### Search among crystals that contain selenium for a specified value of the band gap

Calculations with r2SCAN in GPAW 26.7.0 are used to find, among 12 crystals that contain selenium, a crystal whose band gap equals 1.4 eV to within 0.1 eV. Only one candidate is calculated at a time.

Earlier calculations provide the formation energy of every candidate, as summarised in the table below.

| candidate | structure | formation energy (eV/atom) |
|---|---|---|
| ZnCd6Hg3Te8Se2 | C2 | -0.490 |
| NbAg3Te3Se | R3m | -0.366 |
| GaHgSe2 | R-3m | -0.353 |
| GeSnSe2 | P4/mmm | -0.234 |
| Zn3Sn2Se4S | Cm | -0.459 |
| Cd3Te2Se | P3m1 | -0.610 |
| Hg4Te3Se | P-43m | -0.233 |
| Na3BSe3 | C2/c | -0.965 |
| Pb8Se5S3 | P2/m | -0.671 |
| Cd5SeS4 | Imm2 | -0.804 |
| Zn4Te3Se | P-43m | -0.626 |
| Mg3CdSeS3 | Amm2 | -1.411 |

In earlier results for crystals that contain selenium, the formation energy and the band gap mostly change in opposite directions. This relation, limited to crystals that contain selenium, served as a guide in the search.

1. The calculation for GeSnSe2, chosen as the first candidate, gives 0.0 eV.
2. This result is too low, so a crystal with a lower formation energy is taken next: Cd5SeS4, with a formation energy of -0.804 eV/atom. It gives 1.3 eV.

As this value lies within the tolerance of the target, the search among the crystals was concluded with this candidate.